Our aim is to find the biaxial strain in the (11-20) plane at which Mg2TeS (P3m1) has a volume per atom of 28.0 Å³, within 0.1 Å³. To this end we carry out a series of PBE calculations in VASP 6.6.1. The calculations, however, can be carried out only at -2.4, -1.2, 0, +1.2 and +2.4 %, so any answer has to come from among these settings.

Starting at 0 %, we obtain 28.3 Å³.

To correct a value that is too high, we use the fact that stretching a crystal usually gives it more volume. It points to -1.2 % as the next setting, for which we find 28.0 Å³. That falls within the tolerance, so no further runs are needed, and the search is complete after two runs.